# Searching crystals that contain boron for a target density

The question here is which of the 10 crystals that contain boron comes to a density of 16.746 g/cm³, to within 0.200 g/cm³. Calculations are done one candidate at a time, with SevenNet-0 in SevenNet 0.13.0.

Each candidate's mean atomic mass, known in advance, is as follows.

\begin{tabular}{lr}
\hline
candidate & mean atomic mass (u) \\
\hline
Co2B (I4/mcm) & 43 \\
AlInB4As2P4 (P-4m2) & 38 \\
Sc3InB (Pm-3m) & 52 \\
NbGe2B (R3m) & 62 \\
SiPbB2O6 (R-3) & 35 \\
FeMo2B2 (P4/mbm) & 54 \\
BN (wurtzite) & 12 \\
FeCoB (Cm) & 42 \\
GdB12 (Fm-3m) & 22 \\
W2B (I4/mcm) & 126 \\
\hline
\end{tabular}

The choice was guided by earlier results for crystals that contain boron: where the mean atomic mass is higher, the density is mostly higher as well. The search begins with SiPbB2O6, whose density comes out at 5.462 g/cm³. To bring the value up, a candidate with a higher mean atomic mass is needed. W2B, whose mean atomic mass is 126 u, gives 16.756 g/cm³. This crystal meets the target within the tolerance, and the search finished after two runs.